At which biaxial strain in its plane does the mean nearest-neighbour distance of NbSe2 (single layer) come to 2.6132 Å, within 0.0009 Å? Calculations with PBE, run in GPAW, are used to settle this. Runs are possible only at the following settings: -0.75, 0, +0.75 and +1.5 %.

The first run, at −0.75 %, gives 2.6066 Å. The value obtained so far is too low. Because stretching a crystal usually moves its atoms apart, the search moves to 0 %, which gives 2.6126 Å. This meets the target within the allowed tolerance, and the search ends with two runs in total.